For TiSiO4 (P2), the share of Ti replaced by Zr is sought at which the lattice parameter b comes to 5.474 Å within 0.030 Å. The runs use MACE-MPA-0 in MACE. Calculations are available only at the following settings: 0, 33.3, 66.7 and 100 %.

The first run, at 100 %, gives 5.851 Å. A value that is too high at an extreme setting leaves one direction open. The search moves to 66.7 %, which gives 5.811 Å. The direction was right and the distance too short. At 33.3 %, the value is 5.465 Å. The value falls inside the tolerance around the target, 5.474 Å, and the search ends.

The following table gives every run in order of execution.

```
share replaced (%)  b (Å)
100                 5.851
66.7                5.811
33.3                5.465
```